We search 11 point defects in crystals that contain germanium for a substitution energy of -0.429 eV within 0.100 eV, calculating each candidate separately with PBE in VASP. The table below shows the change in volume per atom of each candidate, as found in earlier calculations.

| candidate | crystal structure | defect | change in volume (%) |
|---|---|---|---|
| SiGe3 | P3m1 | Al-doped, cell of 36 atoms | 0.49 |
| Si3Ge9N16 | P1 | Al-doped, cell of 28 atoms | 0.24 |
| Zn2GeSnO6 | R3 | Si-doped, cell of 40 atoms | -1.44 |
| SiGeO4 | P-42_1m | Sn-doped, cell of 24 atoms | 3.96 |
| W3Si5Ge | Fmm2 | Bi-doped, cell of 27 atoms | 4.05 |
| Si2GeC | Cm | Sb-doped, cell of 32 atoms | 1.71 |
| Mg4SiGe | P4/mmm | Bi-doped, cell of 24 atoms | 3.05 |
| Pt3SiGe | Cmcm | Sb-doped, cell of 30 atoms | 1.70 |
| Si4GeC | Cm | N-doped, cell of 36 atoms | 0.18 |
| Mg2Ge | antifluorite | P-doped, cell of 24 atoms | -1.03 |
| Zr2Ge2PCl | P4mm | Sn-doped, cell of 24 atoms | 1.90 |

In earlier results, point defects in crystals that contain germanium whose change in volume per atom is larger mostly show a substitution energy that is higher. The choice of candidates relies on this.

For Sb-doped Si2GeC, the first candidate, the calculation yields 1.645 eV.

The result exceeds the target. We pick P-doped Mg2Ge, with a smaller change in volume per atom of -1.03 %, and obtain -0.410 eV.

That matches the target of -0.429 eV within the tolerance, and the search ends after two runs.